Aim of this series: pick out, from 11 sheets that contain tin, a crystal with a minimum direct gap of 1.52 eV within 0.06 eV, calculating one candidate at a time with r2SCAN in VASP. Earlier calculations had given the mean nearest-neighbour distance for every candidate. These values are listed below.

```
candidate     mean nearest-neighbour distance (Å)
GeSnS4                                      2.453
GeSnO4                                      1.955
ScSnSbTe4                                   3.005
GeSnSe4                                     2.603
ZrHfSn2S8                                   2.541
PtSnTe4                                     2.745
HgSnBi4Te8                                  3.016
Sn3TeSe5                                    2.737
Pt2SnTeSe3S2                                2.493
Pt2SnTe3SeS2                                2.529
ZnSnTe2                                     2.720
```

The next candidate was chosen using earlier results for sheets that contain tin, in which a larger mean nearest-neighbour distance mostly came with a smaller minimum direct gap.

1. Run 1 was on PtSnTe4. The minimum direct gap came to 0.69 eV.
2. Result too low. Moved to a smaller mean nearest-neighbour distance with Pt2SnTe3SeS2 (2.529 Å): 1.48 eV.

Its result lay within the tolerance, so this was the crystal looked for. The search ended after two runs.